The aim is to find, among 14 crystals that contain tellurium, one whose volume per atom is 19.17 Å³ to within 0.70 Å³. Each candidate is calculated in turn with r2SCAN, using the unnamed plane-wave code. We already have the mean atomic mass for all candidates, as listed below.

```
candidate            mean atomic mass (u)
MgZnTe2 (I-42d)                     86.22
Ta4AlTe4Se4 (F-43m)                121.31
LiBiTeO6 (Imma)                     48.83
Cd2TeSe (R3m)                      107.85
GaInTe3 (P6_3/mmc)                 113.47
GaAgTe2 (P3m1)                     108.20
HfTeS (R3m)                        112.72
Pb6Te3SeS2 (Pmmm)                  147.42
Cd6Te3Se2S (P3m1)                  103.94
Zn2CdTe2O (Cm)                      85.73
AlCd2AgTe4 (P1)                    108.76
Ag6TeO6 (R-3)                       66.99
CdHg2Te3 (P3m1)                    149.40
GeTe2 (rutile)                     109.28
```

Past results for crystals that contain tellurium point the way: a higher mean atomic mass has mostly come with a larger volume per atom, and the choice follows from that.

1. Our first calculation is for HfTeS and gives 27.56 Å³.
2. The result is too high, so the next mean atomic mass should be lower. Zn2CdTe2O has 85.73 u. It gives 23.32 Å³.
3. From a straight line through the last two results, the target lies at a mean atomic mass of about 59.31 u. The best match left is Ag6TeO6, with 66.99 u, and it gives 14.29 Å³.

The search stops here without a match. Going by the results so far and the rule that guided the search, the crystal we are after should have a mean atomic mass between 66.99 u and 85.73 u, but none of the candidates not yet tried falls in that range. The closest result came from Zn2CdTe2O, at 23.32 Å³. This took three runs in total.